Using UPET with PET-MAD-S 1.6+D3(BJ), the minimum optical phonon frequency was computed candidate by candidate to find which of 10 crystals of space group P3m1 comes to 30.55 cm⁻¹ within 2.00 cm⁻¹. Listed below is the volume per atom for each candidate, as known from earlier calculations.

| candidate | volume per atom (Å³) |
|---|---|
| Ga8As7P | 22.1 |
| HfPbN2 | 19.2 |
| AlTlAsP | 24.8 |
| ZrPbN2 | 19.5 |
| TiPbN2 | 16.7 |
| Al2InAsP2 | 22.7 |
| YAgS2 | 23.0 |
| Zn3CdSeS3 | 21.4 |
| SiGe2Sn | 24.8 |
| Al2CS | 15.2 |

Since, for crystals of space group P3m1, a larger volume per atom has mostly been found together with a lower minimum optical phonon frequency, this trend served as a guide for the choice.

1. For Zn3CdSeS3, the first candidate, the result is 36.84 cm⁻¹.
2. Too high. A crystal with a larger volume per atom is chosen, Ga8As7P (22.1 Å³), and gives 30.48 cm⁻¹.

Because this result lies within the tolerance, this crystal is the one sought, identified after two runs.